**Band gap of AlP (zinc blende) as a function of biaxial strain in the (111) plane**

Using Quantum ESPRESSO with PBEsol, runs for AlP (zinc blende) at different values of biaxial strain in the (111) plane are made until the band gap comes within 0.010 eV of 1.380 eV. We can run at -2.4, -1.6, -0.8 and 0 %, with nothing in between.

Starting point 0 % yields 1.450 eV.

With the starting run at the edge of the range and its value too high, all remaining candidates lie on one side. Result for -1.6 %: 1.308 eV.

From the last two runs, a linear estimate gives roughly -0.79 %. The closest setting that can be run is -0.8 %, and it yields 1.385 eV.

That is within tolerance, so the search stops here.

The table below collects every run so far, in order of execution.

\begin{tabular}{lr}
\hline
strain (\%) & band gap (eV) \\
\hline
0 & 1.450 \\
-1.6 & 1.308 \\
-0.8 & 1.385 \\
\hline
\end{tabular}